### Control of the volume per atom of Si4Ge3Sn (Pmm2) by the biaxial strain in the (010) plane

At which biaxial strain in the (010) plane does the volume per atom of Si4Ge3Sn (Pmm2) reach 23.636 Å³, within 0.070 Å³? SevenNet-l3i5 calculations in SevenNet answer this. Calculations are available only at the following settings: 0, +1.5, +3 and +4.5 %.

At 0 %, the first run yields 23.188 Å³.

The result is too low, and because stretching a crystal usually gives it more volume, the next setting is +1.5 %. It yields 23.631 Å³. The target of 23.636 Å³ is thus met within the tolerance, and the search stops here.